Using r2SCAN in VASP, I searched for the pressure at which PbS (rock salt) has a lattice parameter a of 5.800 Å, with a tolerance of 0.008 Å. It should be said that runs could only be carried out at 0, 1.5, 3 and 6 GPa, and no intermediate settings were considered.

I started at 0 GPa, which gives 5.975 Å. It is known that pressure usually shortens the lattice parameters. As the result up to this point was too high, this pointed towards 1.5 GPa, which gave 5.926 Å. A linear estimate from the last two runs puts the target at roughly 5.4 GPa, so the next run was at 6 GPa, the closest setting available. It gives 5.805 Å. This is within the tolerance, so the search ended here.

For reference, every run is summarised in the following table in the order it was performed.

```
pressure (GPa)  a (Å)
0               5.975
1.5             5.926
6               5.805
```